## Searching among crystals that contain aluminium for a given minimum direct gap

One at a time, candidates from 12 crystals that contain aluminium are calculated with LAK in VASP 6.6.1, until one shows a minimum direct gap of 0.837 eV within 0.100 eV. Structural relaxation was done beforehand with r2SCAN, a different method from that of the calculations themselves.

The candidates and their known mean atomic mass are as follows:

| candidate | structure | mean atomic mass (u) |
|---|---|---|
| Al5SbAs2P2 | Imm2 | 46.85 |
| AlPO4 | C222_1 | 20.33 |
| Al2GaAs2P | P3m1 | 50.75 |
| Al2InBP4 | Cm | 37.94 |
| LaScAl2O6 | P-3m1 | 33.38 |
| ScAl3C3 | P6_3/mmc | 23.13 |
| Sc3AlInN5 | R3m | 34.67 |
| AlIn4Sb5 | R3m | 109.51 |
| Y3Sc2AlN6 | P2/m | 38.97 |
| AlS | Pnnm | 29.52 |
| GaAlSb2 | Cm | 85.06 |
| ZnAl2GeN4 | Pm | 31.00 |

In earlier results for crystals that contain aluminium, mean atomic mass and minimum direct gap have mostly moved in opposite directions, a higher mean atomic mass going with a smaller minimum direct gap. This helps decide which candidate to try.

The calculation for AlIn4Sb5, the first candidate, gives 0.560 eV. The value falls short of the target. Next is GaAlSb2, which has a lower mean atomic mass (85.06 u), and it gives 0.915 eV. Since the value is within the tolerance, this crystal is the answer, and no further crystals need to be checked.